**Tuning the band gap of SiGe2SnO8 (Cmmm): a search over strain along [010] under uniaxial stress**

Runs with mBJ in VASP 6.6.1 are used to determine the strain along [010] under uniaxial stress at which SiGe2SnO8 (Cmmm) has a band gap of 3.699 eV, within 0.008 eV. These calculations start from structures that had already been relaxed with r2SCAN. Runs can be carried out at -1.6, -0.8, 0, +0.8 and +1.6 %, and nowhere in between.

The search begins at -0.8 %, which gives 3.659 eV.
As the result is too low and the direction is not yet known, a further run is made at +0.8 %. This gives 3.583 eV.
The last two runs, joined by a straight line, reach the target at approximately -1.64 %. The next run is therefore at -1.6 %, which gives 3.700 eV.
As this is within the tolerance around the target, the search ends.